At which pressure does the volume per atom of SiGeO4 (P2_12_12) reach 8.73 Å³, within 0.01 Å³? I ran rigid-ion Morse calculations in LAMMPS 22 Jul 2025 to find out. For this check, the available settings are 0, 2, 4 and 8 GPa, so the answer has to come from one of those.

The first calculation, at 0 GPa, gives 8.86 Å³. The value so far is too high. Since pressure lowers the volume per atom, the next run goes to 2 GPa, which gives 8.79 Å³.

A linear estimate gives about 3.7 GPa. The closest available setting is 4 GPa, with 8.73 Å³. Good enough. The search ends here, after three runs in total.

The table below lists every run so far, oldest first.

| pressure (GPa) | volume per atom (Å³) |
|---|---|
| 0 | 8.86 |
| 2 | 8.79 |
| 4 | 8.73 |